Which of these 10 films with (100) faces reaches an electron affinity of 4.0 eV within 0.1 eV? Running them in turn with PBEsol in VASP. Below is the band gap for every candidate, taken from earlier calculations.

\begin{tabular}{lrrr}
\hline
candidate & crystal structure & film & band gap (eV) \\
\hline
LiCuS2(100) & Pnnm & 8.8 Å & 0.635 \\
Al5AsP4(100) & I-4 & 17.4 Å & 0.483 \\
Pb2SeS(100) & P4/nmm & 4.3 Å & 1.602 \\
Ga3AsP2(100) & Imm2 & 7.8 Å & 1.049 \\
Cd3Te2Se(100) & Imm2 & 9.0 Å & 1.415 \\
CdHgS2(100) & Pna2\_1 & 10.8 Å & 0.938 \\
Sr2CN2Cl2(100) & C2/m & 9.5 Å & 3.527 \\
Si3GeC2(100) & Imm2 & 6.4 Å & 0.340 \\
Zn3CdHgSe5(100) & Imm2 & 4.1 Å & 1.709 \\
Si5Ge(100) & Imm2 & 3.9 Å, H-capped & 1.987 \\
\hline
\end{tabular}

Earlier results on films with (100) faces: as the band gap rises, the electron affinity mostly falls. A larger band gap usually means a smaller electron affinity. This guides which candidate to try. First candidate: LiCuS2(100). Electron affinity: 5.2 eV. Too high. Next comes Pb2SeS(100), whose band gap is larger at 1.602 eV. Its result is 3.2 eV. From the last two results, a straight line points to a band gap of about 1.215 eV. Ran Ga3AsP2(100) (1.049 eV): 4.2 eV. The value is too high. With a larger band gap of 1.415 eV, Cd3Te2Se(100) is next and gives 4.0 eV. The crystal we looked for is found. The search ends.